The task is to find a thickness of a film with (11-20) faces for LiAlO2 (R-3m). At that thickness of a film with (11-20) faces, the ionisation energy should be 5.820 eV, within 0.004 eV. Calculations with PBE+D3(BJ) in SIESTA answer this. The geometries were not relaxed in this step. They had been relaxed with PBEsol before. The settings at which a calculation may be performed are restricted to 5.6, 8.4, 11.2 and 14 Å.

The first result is 5.945 eV. It comes from the run at 5.6 Å. The first value was too high. It came from a setting at the end of the range. Every other setting lies on the same side. We try 11.2 Å and get 5.829 eV. The last step went the right way but not far enough. So the next run is further on, at 14 Å. It gives 5.818 eV. This result is within the tolerance. In total the search used three runs.